The task is to pick out, among 11 crystals that contain arsenic, one with a density of 3.5 g/cm³, within 0.3 g/cm³. Each candidate is calculated in turn with PBE in SIESTA.

The mean atomic mass of all candidates is already available and is shown below.

\begin{tabular}{lr}
\hline
candidate & mean atomic mass (u) \\
\hline
TaWMoAs3 (P3m1) & 114 \\
BAsO4 (I-4) & 25 \\
CdAs2 (I4\_122) & 87 \\
AlB3As2N2 (P3m1) & 30 \\
Hg3As2 (Pn-3m) & 150 \\
NiIrAs (P4/nmm) & 109 \\
AlGaAsN (P-6m2) & 46 \\
Na4TaSbAs4 (I222) & 69 \\
GaInAs2 (P-4m2) & 84 \\
TiAlAs (Fdd2) & 50 \\
Li4AsF (R-3m) & 20 \\
\hline
\end{tabular}

Past results for crystals that contain arsenic suggest that a higher mean atomic mass mostly comes with a higher density. The search leans on that tendency when picking candidates. The first candidate is TiAlAs, and its density comes out at 5.1 g/cm³. Since the value is above the target, the search moves to a crystal with a lower mean atomic mass, namely AlB3As2N2 (30 u), which gives 4.3 g/cm³. The value lies above the target. A lower mean atomic mass is needed, and Li4AsF, with 20 u, gives 2.5 g/cm³. Joining the last two results with a straight line points to a mean atomic mass of about 26 u. Among those still untried, BAsO4 (25 u) is nearest, and its result is 3.5 g/cm³. The result sits close enough to the target to settle the matter, and the search ends with this crystal after four runs.